Determination of the pressure at which AlIr (CsCl type) attains a specified density

The aim is a density of 13.742 g/cm³ (tolerance 0.020 g/cm³) for AlIr (CsCl type), to be reached by adjusting the pressure. All runs are carried out with UPET 0.3.1 at the PET-OMAD-S level. Runs are limited to the following settings: 0, 2, 4 and 8 GPa.

Starting at 0 GPa, the calculation yields 13.630 g/cm³. So far the value is too low. It is known that pressure raises the density, and the search is therefore moved to 4 GPa, where 13.863 g/cm³ results. A straight line through the last two runs reaches the target at about 1.9 GPa. The nearest available setting, 2 GPa, gives 13.748 g/cm³. Agreement with the target within the tolerance is reached, and the search is closed, three runs having been made.

The runs described above are listed below in the order in which they were carried out.

```
pressure (GPa),density (g/cm³)
0,13.630
4,13.863
2,13.748
```